# The biaxial strain in the (10-10) plane that gives Si (P6_3/mmc) a chosen volume per atom

At which biaxial strain in the (10-10) plane does the volume per atom of Si (P6_3/mmc) reach 19.85 Å³? A deviation of 0.03 Å³ is allowed. The runs use LDA in CP2K 2026.2. The settings at which a calculation may be performed are restricted to -1, -0.5, 0, +0.5 and +1 %.

Start at -0.5 %. The result is 19.41 Å³.

So far the result was too low. It is known that stretching a crystal usually gives it more volume. That pointed to +0.5 % as the next setting. The run gave 19.71 Å³.

A straight line through the last two runs reaches the target at about +0.97 %. The nearest available setting is +1 %. It gives 19.86 Å³.

The target is 19.85 Å³, and this is within the tolerance. We stop here.